The formation energy of crystals that contain tantalum and the search for a target value

The aim is to find, among 11 crystals that contain tantalum, a crystal whose formation energy is −0.7497 eV/atom within 0.0600 eV/atom. Each candidate is calculated in turn with PET-MAD-S 1.6 in UPET.

From earlier calculations, the mean nearest-neighbour distance of every candidate is already known.

| candidate | structure | mean nearest-neighbour distance (Å) |
|---|---|---|
| TaNb4C4N | Amm2 | 2.2428 |
| Ti2Ta2VC5 | R-3m | 2.1681 |
| Sr2Ta2GaIr4 | C2/m | 2.6702 |
| TiTaAlC | R3m | 2.3114 |
| TaMoN2 | P-6m2 | 2.1897 |
| TaNb5Bi6 | Cm | 2.8705 |
| Sr2YTaF12 | C222 | 2.1143 |
| Ta3Ga2 | P4/mbm | 2.5496 |
| TaGe2Sb | R3m | 2.6338 |
| TaNbSe3 | P2_1/m | 2.5776 |
| TaNb4N5 | Cm | 2.2231 |

Among crystals that contain tantalum, a larger mean nearest-neighbour distance mostly goes with a higher formation energy, according to earlier results. The choice of candidate follows this.

The first calculation, for TaNb4N5, gives −1.3687 eV/atom. Since the value is too low, TiTaAlC follows, with its larger mean nearest-neighbour distance of 2.3114 Å. The result is −0.7163 eV/atom. This crystal is the one that was looked for, so the search ends here.